# Setting the mean nearest-neighbour distance of BiSbSe3 (R3m) with the strain along [11-20] under uniaxial stress: a worked example

We want the mean nearest-neighbour distance of BiSbSe3 (R3m) to equal 2.865 Å, within 0.001 Å. The setting we vary is the strain along [11-20] under uniaxial stress. Each run is a PBE+D3(BJ) calculation in VASP. Only the following settings can be chosen for a run: -1.5, -1, -0.5 and 0 %.

At -1 %, the first calculation yields 2.860 Å. The current value is too low. Here the physics helps, since stretching a crystal usually moves its atoms apart. The next setting is therefore -0.5 %. It gives 2.862 Å. A straight line through the two latest points crosses the target at roughly +0.25 %. So we go to 0 %, the nearest setting. This gives 2.865 Å. This result is within the tolerance. No more runs are needed.

Every run we made so far appears in the table below. The runs are listed from first to last.

```
strain (%),mean nearest-neighbour distance (Å)
-1,2.860
-0.5,2.862
0,2.865
```